Calculations with PBE in VASP 6.6.1 were used to locate the biaxial strain in the (001) plane at which the density of Zr2HfCN2 (I4mm) came to 8.71 g/cm³, within 0.02 g/cm³. Only the settings 0, +0.8, +1.6 and +2.4 % were available for the calculations.

The search began at 0 %, which gave 9.03 g/cm³. The value obtained so far was too high. Since stretching a crystal usually lowers its density, the search moved to +1.6 %, which gave 8.81 g/cm³. A linear estimate from the last two runs placed the target near +2.33 %. The run at +2.4 %, the closest available setting, yielded 8.70 g/cm³. The target of 8.71 g/cm³ was thus met within the tolerance, and no further runs were made.